### A target longitudinal speed of sound among crystals that contain ruthenium

We look for a longitudinal speed of sound of 5.7 km/s, to within 0.1 km/s, among 13 crystals that contain ruthenium, calculating the candidates one by one with PET-MAD-S 1.6 in UPET. Earlier calculations provide the volume per atom of every candidate. We collect them in the following table.

\begin{tabular}{lrr}
\hline
candidate & structure & volume per atom (Å³) \\
\hline
PaInRu2 & Heusler & 18.1 \\
Al4Co3Ru & Im-3m & 11.9 \\
RuGe2 & I4/mcm & 15.4 \\
ZrRuTe & half-Heusler & 20.8 \\
Al2PtRu & P4/mmm & 13.7 \\
AgIrRuMo & P3m1 & 15.0 \\
Ta4Ru3Os & C2 & 15.9 \\
Sc2Cu3Ru3C2 & Pmmm & 13.0 \\
Ti2AlRu & P3m1 & 15.9 \\
Al2RhRu & Heusler & 13.3 \\
Ti4NbRuC3N3 & Pm & 10.1 \\
LaCd2Ru2B & P4/mmm & 18.2 \\
Ti3Ru2W & P4/mmm & 15.0 \\
\hline
\end{tabular}

Previous results for crystals that contain ruthenium point to a simple trend, in which those with a larger volume per atom mostly have a lower longitudinal speed of sound. The choice of candidates follows this trend.

Starting with Al4Co3Ru, we get 7.5 km/s.

Too high, so we move to a larger volume per atom and try Ta4Ru3Os (15.9 Å³). Its result is 4.6 km/s.

Since this falls short, the next candidate should have a smaller volume per atom. We take Al2RhRu, with 13.3 Å³, and get 6.5 km/s.

To bring the result down, we choose RuGe2, whose volume per atom is larger at 15.4 Å³. The calculation gives 5.0 km/s.

That is too low, so next comes a crystal with a smaller volume per atom: AgIrRuMo, whose volume per atom is 15.0 Å³. It gives 4.7 km/s.

The rule of thumb fails for AgIrRuMo, whose result lies further from the target. So the volume per atom is not all that counts. We continue. To bring the result up, we choose Al2PtRu, whose volume per atom is smaller at 13.7 Å³. The calculation gives 5.7 km/s.

With this result inside the tolerance, the search has found its crystal after six runs.